To identify the number of layers giving a band gap of 0.918 eV (tolerance 0.050 eV) for MoS2 (P6_3/mmc), we performed LDA calculations in SIESTA at several settings. Runs are available at 1, 2, 3 and 5 layers and at no other settings.

The initial setting of 1 layer results in 1.864 eV. Since the first run was made at an extreme setting and the value obtained was too high, the remaining settings all lie on one side. Of these, 2 layers is the next, and it gives 1.121 eV. This moves towards the target but does not reach it. Continuing in the same direction to 3 layers yields 0.898 eV. This lies within the tolerance, and the search ends here.

A full record of the runs, in the order in which they were made, is given below.

| layers | band gap (eV) |
|---|---|
| 1 | 1.864 |
| 2 | 1.121 |
| 3 | 0.898 |